We go through 8 single layers one at a time, computing the ionisation energy with PBE+D3 in CP2K 2026.2, until one lands within 0.080 eV of 5.988 eV. The structures come from an earlier relaxation with PBEsol, a different method from the one used here.

For each candidate, the band gap is already known from earlier calculations. The table collects these values.

```
candidate  band gap (eV)
Bi2Se3              0.87
MgHgCl4             2.89
MgCdCl4             4.45
MgCuCl4             0.92
MgZnCl4             4.96
In2Se3              0.47
Sb2Se3              0.55
GaS                 2.58
```

Earlier results for single layers show that those with a larger band gap mostly have a higher ionisation energy. This guides the choice of candidates.

We begin the search at Sb2Se3, which yields 5.531 eV.

The result lies below the target. Next is MgCuCl4, whose band gap is larger (0.92 eV), and it yields 6.888 eV.

A straight line through the last two results puts the target at a band gap of about 0.67 eV. Of the candidates left, Bi2Se3 comes nearest (0.87 eV) and gives 6.035 eV.

That settles it. This crystal is the one sought, found after three runs.